Which of the crystals that contain germanium had the wanted minimum direct gap

The goal was to find, among 8 crystals that contain germanium, a crystal with a minimum direct gap of 4.12 eV, give or take 0.10 eV. Candidates were calculated one by one with HSE06@PBE in GPAW. The structures used here had first been relaxed with r2SCAN.

The known mean atomic mass of the candidates is shown in the following table.

| candidate | mean atomic mass (u) |
|---|---|
| SiGeSn2O8 (R3m) | 39 |
| CsGeI3 (R3m) | 117 |
| Si2GeN4 (R3m) | 26 |
| Y2Ge2O7 (Fd-3m) | 40 |
| Zr3Ge3N8 (R3) | 43 |
| La2MgGeO6 (P4/mmm) | 47 |
| Ca2Ge (antifluorite) | 51 |
| GeC (P6_3mc) | 42 |

The choice of candidates drew on a pattern seen earlier in crystals that contain germanium: where the mean atomic mass was higher, the minimum direct gap was mostly smaller. First came Y2Ge2O7, and its minimum direct gap turned out to be 5.18 eV. Since the value was above the target, Ca2Ge was tried next, with a higher mean atomic mass of 51 u. The result was 1.17 eV. Fitting a straight line to the two latest results gave a mean atomic mass of about 43 u. The nearest remaining candidate, Zr3Ge3N8 with 43 u, yielded 3.48 eV. The last two points, on a straight line, placed the target at a mean atomic mass of about 41 u. Among those left, GeC with 42 u came closest. Its result was 4.17 eV. The match was close enough to 4.12 eV, and the search among the crystals ended with this one.